We search 11 crystals that contain indium for an elastic constant C12 of 26.3 GPa. The tolerance is 6.0 GPa. Candidates are calculated one after the other with PBEsol in VASP. For each candidate, the volume per atom is known from earlier calculations. The values are as follows.

```
candidate           volume per atom (Å³)
In2CuAsS2 (I-4m2)                   23.1
InPt5P (P4/mmm)                     15.5
InAsS4 (I-4)                        25.1
GaInO3 (R-3)                        11.2
In3NiCu (P3m1)                      18.0
Ga2InBi2As (I-4m2)                  30.4
AlGa2InAs4 (P-4m2)                  24.1
Rb2GaInSe4 (I-42m)                  28.6
YScIn2N4 (P4mm)                     12.7
Sc5InN6 (P4/mmm)                    11.4
ScInN2 (R3m)                        14.8
```

For crystals that contain indium, volume per atom and elastic constant C12 mostly move in opposite directions in earlier results. A larger volume per atom therefore suggests a lower elastic constant C12.

The first candidate is InAsS4. Its elastic constant C12 comes out at 4.5 GPa. Since this is too low, a crystal with a smaller volume per atom is taken next: In2CuAsS2, with a volume per atom of 23.1 Å³, which gives 36.7 GPa. A straight line gives about 23.7 Å³ for the volume per atom. Among the remaining crystals, AlGa2InAs4 (24.1 Å³) is nearest. The result is 26.4 GPa. It meets the target within the tolerance. The search ends after three runs.